The pressure is varied until the calculated volume per atom of SiGe2C (P-6m2) comes within 0.1 Å³ of 21.0 Å³. All runs use r2SCAN+D3(BJ) in VASP. Runs are restricted to the settings 0, 0.5, 1 and 1.5 GPa.

The search begins at 0 GPa, where the result is 21.9 Å³.

At this stage the result was too high. It is known that pressure lowers the volume per atom. Accordingly, the search moved to 0.5 GPa, where the calculated value was 21.0 Å³.

As this is within the tolerance of the target value, no further runs were made. The search required two runs.